At which thickness of a hydrogen-capped film with (11-20) faces does the minimum direct gap of Si3Sn (P3m1) reach 1.850 eV, within 0.050 eV? This section answers the question with r2SCAN calculations in VASP. The crystal structures were relaxed beforehand with PBE, a different method from the one used for these calculations. The runs can only be made at the following settings: 6.1, 8.1, 10.1 and 12.2 Å.

A first calculation at 6.1 Å yields 2.647 eV.

The first run used a setting at one end of the range, and its value came out too high. Only settings on one side remain, so the next run uses 10.1 Å. It gives 1.824 eV.

This is within the tolerance, so the search ends after two runs.